At what biaxial strain in the (100) plane does the strain normal to the plane of Si3GeO8 (C2/m) reach 2.5 %, to within 0.3 %? We answer this with calculations using rigid-ion Morse in LAMMPS. Runs are available only at -3, -1.5, +1.5 and +3 %, and no intermediate settings may be used.

Our first run is made at +3 %, and it gives −2.4 %. At this stage the value is too low. It is known that a crystal that is stretched in a plane usually gets thinner across it, and so the setting −1.5 % should bring the value closer to the target. The run gives 1.3 %. If the last two results are joined by a straight line, the target falls at about −3.0 %. We calculate at −3 %, the available setting nearest to it, and get 2.7 %. Since this is close enough to the target of 2.5 %, no further runs are needed.